Question: which of 17 crystals of three elements has a density of states near the Fermi level of 0.363 states/eV per atom, within 0.020 states/eV per atom? The density of states near the Fermi level is calculated for one candidate at a time with r2SCAN in the unnamed plane-wave code. Prior to the calculations, each structure was relaxed with rVV10.

Already available for all candidates is the mean atomic mass, shown below.

```
candidate,structure,mean atomic mass (u)
IrOsSe4,P2/m,116
CuSnO2,P4/nmm,54
CrPS3,C2/m,36
AlInAs2,P-3m1,73
NbMoSe4,P-6m2,84
AlBAs2,P3m1,47
CuGeO2,P4/nmm,42
WSnTe4,P3m1,135
MgSiTe3,R3m,87
TaSnTe4,P2/m,135
Si4GeC3,P3m1,28
AlAs2P,P-3m1,52
CrPtS4,P2/m,63
VMoS4,C2/m,46
ScVBr6,P-31m,72
TiSnSe4,P2/m,80
Hg2SeS,Amm2,128
```

Within crystals of three elements, the mean atomic mass and the density of states near the Fermi level have tended to rise together: those with a higher mean atomic mass mostly have a higher density of states near the Fermi level. This informs the choice.

1. Run 1: CuGeO2, with 0.257 states/eV per atom.
2. The value is below target. A higher mean atomic mass should help, so CrPtS4 (mean atomic mass 63 u) was run next and gives 0.403 states/eV per atom.
3. From the last two results, a linear estimate calls for a mean atomic mass of roughly 57 u. Next is CuSnO2, with 54 u, returning 0.349 states/eV per atom.

That matches the target of 0.363 states/eV per atom, and the search ends after three runs.